The task is to find the biaxial strain in the (0001) plane at which Ga2InN3 (P3m1) has a mean nearest-neighbour distance of 1.988 Å, to within 0.001 Å. The answer is sought through PET-OMAD-S+D3(BJ) calculations in UPET. Only the settings 0, +1, +2 and +3 % may be used for the runs.

The search begins at +2 %, which gives 1.984 Å. The value so far is too low. Since stretching a crystal usually moves its atoms apart, the next setting is +3 %, which gives 1.988 Å. That result lies within the tolerance, and the search is complete.